# Search over strain along [1-100] under uniaxial stress for a chosen basal-plane lattice thermal conductivity at 300 K of GeC (R-3m)

The question is at which strain along [1-100] under uniaxial stress the basal-plane lattice thermal conductivity at 300 K of GeC (R-3m) reaches 103 W/(m K), within 1 W/(m K). This is answered by calculations with PET-MAD-S 1.6 in UPET 0.3.1. Only a fixed set of settings can be used for the runs, namely 0, +1, +2 and +3 %.

A first calculation was made at 0 %, giving 119 W/(m K).

A result that is too high at the edge of the range leaves only one direction open. Accordingly, +1 % was chosen next, giving 113 W/(m K).

A straight line through the last two runs reaches the target at about +2.7 %. The nearest available setting is +3 %, which gives 103 W/(m K).

With this, the tolerance is satisfied and the search was stopped.